The search covers 11 crystals of two elements. Density is calculated successively with PET-MAD-S 1.6 in UPET until a value within 0.3 g/cm³ of 10.9 g/cm³ is found.

The following table lists the known mean atomic mass of each candidate.

| candidate | mean atomic mass (u) |
|---|---|
| InAg2 (P6_3/mmc) | 110.2 |
| LaGe2 (I4_1/amd) | 94.7 |
| WO3 (P2_1/c) | 58.0 |
| Au7Sn (Fm-3m) | 187.2 |
| Ga5W2 (P4/mbm) | 102.3 |
| Zn3Tl (Immm) | 100.1 |
| MgO (zinc blende) | 20.2 |
| SrO2 (I4/mmm) | 39.9 |
| CsF (rock salt) | 76.0 |
| AlAu (P4/nmm) | 112.0 |
| WSe3 (P4/nmm) | 105.2 |

Among crystals of two elements, a higher mean atomic mass has mostly gone with a higher density in earlier results, and the search uses this.

WSe3 is calculated first. Result: 5.4 g/cm³.

The result falls short of the target. The next choice, Au7Sn, has a higher mean atomic mass of 187.2 u and gives 16.9 g/cm³.

The result exceeds the target. The next choice, AlAu, has a lower mean atomic mass of 112.0 u and gives 11.0 g/cm³.

This crystal is the one that was looked for.